At which biaxial strain in the (001) plane does the volume per atom of ZrTiO4 (P2/c) come to 13.063 Å³, within 0.020 Å³? We answer this with calculations using PET-OMat-S in UPET. Only the settings -2.4, -1.2, 0, +1.2 and +2.4 % were available for the calculations.

Starting with 0 %, we get 13.154 Å³. The value so far is too high. Since stretching a crystal usually gives it more volume, the next setting should lie on the side that corrects this, so we try −2.4 %, which gives 12.986 Å³. A straight line through the last two runs reaches the target at about −1.3 %. The nearest available setting is −1.2 %, which gives 13.074 Å³. Since the result now agrees with the target within the tolerance, no further runs are needed.

The runs discussed so far are summarised below in the order in which they were performed.

```
strain (%)  volume per atom (Å³)
0                         13.154
−2.4                      12.986
−1.2                      13.074
```